**A search among crystals of three elements for a target minimum direct gap**

The question considered here is which of 12 crystals of three elements reaches a minimum direct gap of 3.525 eV to within 0.200 eV. Calculations in VASP with G0W0@r2SCAN address it, candidate by candidate. Prior to these calculations, the crystal structures were relaxed with r2SCAN.

For all candidates, the mean atomic mass is known in advance and is given below.

```
candidate  structure  mean atomic mass (u)
HfZnO3           R-3                 58.37
GaAlAs2         P3m1                 61.64
Ge4PbO9           C2                 45.84
Li2ZrF6        P-31m                 24.34
Si3SnO8         Cmmm                 27.58
Cd2PbSe3        P3m1                111.49
TlPbBr3         Pnma                130.26
Zn5Te4Se          Cm                 91.63
LiInS2         I-42d                 46.47
LiInSe2        I-42d                 69.93
AlGa2As3       I-4m2                 65.20
SbNO              Cc                 50.59
```

In selecting candidates, use is made of the observation, based on earlier results for crystals of three elements, that a higher mean atomic mass is mostly associated with a smaller minimum direct gap.

The calculation for LiInSe2, taken first, gives 3.013 eV. Since the result falls short of the target, the next candidate is chosen with a lower mean atomic mass. This is GaAlAs2, with a mean atomic mass of 61.64 u, and its calculation yields 1.809 eV. The value obtained for GaAlAs2 moved in the wrong direction, indicating that the mean atomic mass is not all that governs the result. Since the result falls short of the target, the next candidate is chosen with a lower mean atomic mass. This is Ge4PbO9, with a mean atomic mass of 45.84 u, and its calculation yields 5.540 eV. The straight line defined by the last two results reaches the target at a mean atomic mass of approximately 54.37 u. The next calculation is therefore made for SbNO, whose mean atomic mass of 50.59 u is closest, and gives 3.454 eV. As this value is within the tolerance of the target, the search is concluded, and this crystal is the one sought.